**Finding the pressure that gives MnCoNi6 (R-3m) the wanted maximum atomic spin moment**

The question is at which pressure the maximum atomic spin moment of MnCoNi6 (R-3m) reaches 2.568 μB, within 0.010 μB. We answer it with LDA calculations in the unnamed code. Just so it's clear, the relaxation of the structures was done earlier, with PBEsol. The set of possible runs is limited to 0, 4, 8 and 16 GPa.

Our first setting is 8 GPa, and it gives 2.700 μB.

That's too high, but one run doesn't tell us which way to go, so we try 16 GPa next. It gives 2.568 μB.

This result is within the tolerance, which ends the search.